The question is which of 12 crystals that contain chlorine has a volume per atom of 38.034 Å³, within 0.800 Å³. I calculate the volume per atom for one candidate at a time with PBEsol in GPAW 26.7.0.

For every candidate I already have the mean atomic mass:

```
candidate               mean atomic mass (u)
Ca2NCl (R-3m)                           32.4
Cs2NaLaBr2Cl4 (I4/mmm)                  72.9
Rb5Br2Cl3 (Immm)                        69.3
CaCl2 (fluorite)                        37.0
Cs2CdSnBr2Cl4 (I4/mmm)                  79.9
CsRbCl2 (P-3m1)                         72.3
Cu2AuCl3 (P3m1)                         71.7
Cs2GaAuCl6 (Fm-3m)                      74.5
RbCl3 (I4/mmm)                          48.0
Cs2PdCl4 (P4/mmm)                       73.4
CuCl (rock salt)                        49.5
Cs2Sn2IBr4Cl (P4/mmm)                   98.5
```

I guide the choice by a trend seen in earlier results for crystals that contain chlorine: those with a higher mean atomic mass mostly have a larger volume per atom.

The first candidate is CaCl2, which gives 24.206 Å³.

With the result below the target, I go to a higher mean atomic mass and calculate Rb5Br2Cl3 (69.3 u). It gives 36.886 Å³.

A straight line through the last two results puts the target at a mean atomic mass of about 72.2 u. Among the remaining candidates, CsRbCl2 comes nearest (72.3 u). It gives 37.619 Å³.

The calculation for CsRbCl2 gives 37.619 Å³, which meets the target of 38.034 Å³. The search is finished after three runs.